The task: among 14 crystals of three elements, find one with an elastic constant C12 of 153.12 GPa, give or take 9.00 GPa. Each candidate is calculated separately with PBEsol, using VASP. We start from the volume per atom of the candidates, which earlier calculations provide:

| candidate | structure | volume per atom (Å³) |
|---|---|---|
| InCuPt2 | P4/mmm | 15.180 |
| TiNb2N3 | I4/mmm | 10.128 |
| ZrZnO3 | R3c | 11.613 |
| MnAg2Sn | Heusler | 17.668 |
| MgNiAs | half-Heusler | 15.606 |
| GeSnS4 | I-4 | 25.430 |
| Ta2VC3 | I4/mmm | 10.386 |
| LiZn2Rh | Heusler | 13.094 |
| PbSnS2 | R-3m | 24.669 |
| Cu2AgIr | P4/mmm | 13.268 |
| KCdAs | P4/nmm | 26.921 |
| CaMgGe | half-Heusler | 25.201 |
| LiYTe2 | R-3m | 27.488 |
| TaIrSi | half-Heusler | 17.098 |

Among crystals of three elements, a larger volume per atom has mostly gone with a lower elastic constant C12 in earlier results, which tells us where to look.

As a first try we take PbSnS2. The calculated elastic constant C12 is 30.43 GPa.

Being below the target, the result points to a smaller volume per atom. For MgNiAs (volume per atom 15.606 Å³), the calculation gave 74.34 GPa.

Since the result is too low, TiNb2N3 comes next. Its volume per atom of 10.128 Å³ is smaller. The calculation gives 296.83 GPa.

The last two results define a straight line that meets the target at a volume per atom of around 13.666 Å³. The nearest remaining crystal is Cu2AgIr (13.268 Å³), which gives 56.48 GPa.

Drawing a straight line through the last two points, we expect the target near a volume per atom of 12.005 Å³. The closest candidate left is ZrZnO3, at 11.613 Å³. Its result is 150.94 GPa.

This crystal fits the target, and the search is done.